# Screening crystals that contain indium for a target band gap

The search covers 8 crystals that contain indium, and ends when a candidate with a band gap of 0.56 eV, within 0.03 eV, is found. Each LDA calculation is done in CP2K. Structural relaxation was carried out separately, with r2SCAN, before these values were calculated. For each candidate, the mean atomic mass is known in advance:

```
candidate,structure,mean atomic mass (u)
YSc2InN4,I4/mmm,43.7
GaInAsN,R3m,68.4
CuInS2,I-42d,60.6
Sc3InN4,P2/c,38.2
In3As2P,Imm2,87.5
InSiPb,P6_3/mmc,116.7
GaInCu2O4,C2/m,47.0
Sc4AlInN6,C2/m,33.8
```

Earlier results for crystals that contain indium show that those with a higher mean atomic mass mostly have a smaller band gap, which guides the choice of candidate.

The search starts with InSiPb, which gives 0.00 eV. As the result is too low, the search moves to a lower mean atomic mass, choosing GaInAsN (68.4 u). This gives 0.00 eV. The result falls short of the target, so a crystal with a lower mean atomic mass is needed. Sc4AlInN6, with 33.8 u, gives 0.84 eV. Drawing a straight line through the two latest results gives a mean atomic mass of about 45.3 u. YSc2InN4, with 43.7 u, is the nearest of those remaining and gives 0.57 eV. This is the crystal that matches 0.56 eV, so the search finishes here.